Among 10 crystals of three elements, a crystal is sought whose shear modulus is 21 GPa, within 1 GPa. Each candidate is calculated in turn with r2SCAN, using GPAW 26.7.0.

The table below lists the mean nearest-neighbour distance for each candidate, taken from earlier calculations.

| candidate | mean nearest-neighbour distance (Å) |
|---|---|
| CaSnPb2 (P4/mmm) | 3.4339 |
| Ca3AsI3 (Pm-3m) | 3.1173 |
| GeSnTe2 (P4/mmm) | 3.0841 |
| Cd3Se2S (I-4m2) | 2.6021 |
| In3AsP2 (Imm2) | 2.5670 |
| TaNbTe8 (P422) | 2.8887 |
| Ga2AsP (P-4m2) | 2.4027 |
| GaInS3 (R3c) | 2.4275 |
| Li2AlPd (F-43m) | 2.6326 |
| MnCo2Si (Heusler) | 2.4251 |

For crystals of three elements, previous results indicate that the shear modulus is mostly lower where the mean nearest-neighbour distance is larger. Candidates are chosen accordingly.

Starting with Ga2AsP, the result is 51 GPa. As the value is above the target, Li2AlPd is tried next, having a larger mean nearest-neighbour distance (2.6326 Å). It yields 33 GPa. A straight line through the last two results puts the target at a mean nearest-neighbour distance of about 2.7859 Å. Of the candidates left, TaNbTe8 comes nearest (2.8887 Å), and it gives 24 GPa. By a linear estimate from the last two results, the target corresponds to a mean nearest-neighbour distance of about 2.9741 Å. The nearest remaining candidate is GeSnTe2, at 3.0841 Å. It gives 34 GPa. Against the rule of thumb, GeSnTe2 lies further from the target. Other factors besides the mean nearest-neighbour distance evidently play a part, and the search goes on. Since the result is too high, Ca3AsI3 is chosen next for its larger mean nearest-neighbour distance of 3.1173 Å. The result is 21 GPa. With the target at 21 GPa, this result is close enough, and the search concludes with this crystal.